## Picking a crystal by its Young's modulus from crystals that contain iodine

The question is which of 14 crystals that contain iodine has a Young's modulus of 14.01 GPa, to within 1.00 GPa. To answer it, we calculate the Young's modulus candidate by candidate, using PET-OMAD-S in UPET.

From earlier calculations we already know the mean nearest-neighbour distance of each candidate. Here they are:

| candidate | structure | mean nearest-neighbour distance (Å) |
|---|---|---|
| Cu4I3Cl | P-43m | 2.427 |
| RbGeI3 | cubic perovskite | 3.146 |
| Li2HgI4 | P-42m | 2.746 |
| K2IBr | P4/mmm | 3.400 |
| Ag2ICl | P3m1 | 2.619 |
| Cu2AuI3 | P3m1 | 2.592 |
| RbIO3 | R3m | 2.113 |
| Cs2GeSnI6 | P4/m | 3.147 |
| Ti2IN | P-6m2 | 2.367 |
| CsGeI3 | R3m | 3.038 |
| RbK3I4 | Pm-3m | 3.542 |
| CsNa3I4 | Pm-3m | 3.455 |
| Li4HI3 | Pm-3m | 2.857 |
| In2IBr | Cm | 3.093 |

For crystals that contain iodine, a larger mean nearest-neighbour distance mostly goes with a lower Young's modulus, as earlier results show. That helps us decide which candidate to try. Our first candidate, CsNa3I4, gives 16.30 GPa. To bring the value down, we go to a crystal with a larger mean nearest-neighbour distance: RbK3I4, at 3.542 Å. This gives 13.39 GPa. We have found our crystal, so the search is finished.